The question here is which share of Ge replaced by Si gives SrGaGeH (P3m1) a Poisson's ratio of 0.2078, within 0.0010. It is answered by a series of PET-OMAD-S calculations in UPET. Calculations are available only at the settings 0, 33.3, 66.7 and 100 %.

The first run, at 0 %, gives 0.2251.

First run: extreme setting, value too high. Only the settings on one side remain, so 33.3 % comes next. Result: 0.2179.

A straight line through the last two runs reaches the target at about 80 %. The nearest available setting is 66.7 %, which gives 0.2106.

A further step in the same direction is needed, as the target was not yet reached. At 100 %, the result is 0.2032.

No setting satisfies the tolerance in this case. The results for 66.7 % and 100 %, which are neighbours among the available settings, bracket the target of 0.2078 without either coming close enough. The best of them is 66.7 %, with 0.2106. On a straight line between the two results, the target corresponds to about 79 %.